You wanted to know which of the 13 crystals of space group R3m that contain selenium has a band gap of 0.23 eV, within 0.05 eV. Since the band gap has to be calculated for one candidate at a time, I ran them one after another with PBEsol in GPAW 26.7.0. Before these calculations, the structures were relaxed with PBE. I started from the known mean atomic mass of each candidate, listed in the table below.

```
candidate  mean atomic mass (u)
HgPbSeS                   129.7
VCu3SeS3                   52.1
Tl3AsSe3                  132.1
Cd2SeS                     84.0
Rb3KSeS4                   55.9
Sc2SeC                     45.2
GaAuSeS                    94.4
RbK3SeS4                   45.6
ZnCd4Se5                   91.0
SnPbTeSe                  133.1
InAuSeS                   105.7
MgHgSe2                    95.7
MgSnSeS                    63.5
```

Among crystals of space group R3m that contain selenium, a higher mean atomic mass has mostly gone with a smaller band gap in earlier results, which helped decide which candidate to try. To begin with I took Sc2SeC, which gave 0.71 eV. Being too high, the result pointed to a crystal with a higher mean atomic mass. That was Cd2SeS, at 84.0 u, with a result of 0.48 eV. On a straight line through the previous two points the target falls at a mean atomic mass of about 126.2 u. Taking the nearest candidate left, HgPbSeS (129.7 u), gave 0.00 eV. A linear estimate from the last two results gives a mean atomic mass of roughly 107.8 u, so I took InAuSeS, the nearest of those left at 105.7 u, and got 0.00 eV. That is too low, so next I took a crystal with a lower mean atomic mass: ZnCd4Se5, whose mean atomic mass is 91.0 u. It gave 0.38 eV. From a straight line through the last two results I estimated a mean atomic mass of about 96.8 u, and MgHgSe2, at 95.7 u, was the closest one still untried. Its result was 0.21 eV. That matches 0.23 eV, so this crystal is the one the search was after.